It was to be found which of 8 crystals of space group I2_12_12_1 that contain arsenic reaches a volume per atom of 26.707 Å³, within 0.200 Å³. For this, the candidates were calculated one at a time with PBE, using VASP. Known values of the mean atomic mass for all candidates are listed below.

| candidate | mean atomic mass (u) |
|---|---|
| GaCuAsF | 56.8 |
| GaInAsP | 72.6 |
| Zn3Sn2PbAs5P | 87.2 |
| AlGaAsP | 50.7 |
| GaCuAsCl | 60.9 |
| Zn3Sn2PbAs2P4 | 76.2 |
| CdSnAsP | 84.3 |
| In4AsP3 | 78.4 |

For crystals of space group I2_12_12_1 that contain arsenic, a higher mean atomic mass has been found in earlier results to go mostly with a larger volume per atom. The choice was guided by this.

The first candidate taken was GaCuAsCl, and its volume per atom came out as 23.217 Å³.

Too low a result was obtained, and the next candidate, In4AsP3, was picked for its higher mean atomic mass of 78.4 u. Its result is 27.196 Å³.

A straight line through the last two results puts the target at a mean atomic mass of about 76.2 u. Of the candidates left, Zn3Sn2PbAs2P4 comes nearest (76.2 u), and it gave 24.647 Å³.

No crystal meeting the criteria was identified in three runs. A mean atomic mass in the range 76.2 u to 78.4 u is indicated by the results and by the rule used for the search, but no candidate that has not yet been tried lies in that range. The best result, 27.196 Å³, was obtained for In4AsP3.